The aim here is to find the biaxial strain in the (110) plane that gives ZrTiN2 (P4/mmm) an in-plane stress of 5.895 GPa within 0.600 GPa. All calculations were done with SevenNet-l3i5 in SevenNet 0.13.0. Only -1, -0.5, +0.5 and +1 % can be used as settings.

A first run at +0.5 % results in 2.844 GPa.

I found the value to be too low. As more stretching needs more tensile stress, the next setting to try was +1 %, and it gave 5.547 GPa.

This is within the tolerance of the target, so I stopped the search here.